### Adjusting share of Al replaced by In to reach a given mean nearest-neighbour distance in GaAlN2 (P3m1)

Goal: a mean nearest-neighbour distance of 1.90 Å for GaAlN2 (P3m1), within 0.01 Å, set by share of Al replaced by In. All runs are PBEsol+D3 calculations in SIESTA. The answer must come from runs at 0, 33.3, 66.7 and 100 %, since these are the only settings that can be computed.

A first calculation at 66.7 % yields 1.95 Å.

This is too high, and one run does not show which direction lowers it. A second run at 33.3 % gives 1.93 Å.

The step moved toward the target but fell short, so 0 % is next: 1.91 Å.

The target is met within the tolerance, which ends the search.